For Al2CO (P-6m2), we search for the thickness of a film with (11-20) faces that gives an electron affinity of 3.19 eV, within 0.02 eV. Each run uses PBEsol in SIESTA. All structures come from a prior relaxation with r2SCAN. We pick the answer from 3.5, 5.2, 6.9 and 8.6 Å, because those are the only settings we can run.

Our first run uses 5.2 Å and returns 2.99 eV. Since the value is too low and one point gives no direction, we add a run at 6.9 Å, which yields 2.84 eV.

We move away from the target, so the next run goes the other way, to 3.5 Å, and yields 3.19 eV. This meets the target of 3.19 eV within the tolerance, which ends the search after three runs.

The table gives the full list of runs in the order in which they were made.

| thickness (Å) | electron affinity (eV) |
|---|---|
| 5.2 | 2.99 |
| 6.9 | 2.84 |
| 3.5 | 3.19 |